To pin down the pressure at which GaIn3Te2Se2 (F222) had a lattice parameter b of 10.925 Å, within 0.030 Å, a series of r2SCAN runs was made in VASP. Only a fixed set of settings was available for the simulations: 0, 1.5, 3 and 4.5 GPa.

A first calculation at 0 GPa yielded 11.592 Å. With the current value too high, the search drew on a basic fact: pressure usually shortens the lattice parameters. Following it, the next run was made at 3 GPa and gave 11.102 Å.

According to a linear estimate from the last two points, the target lay at about 4.1 GPa. The run at 4.5 GPa, the nearest setting, gave 10.946 Å. This matched 10.925 Å closely enough, and the search was complete.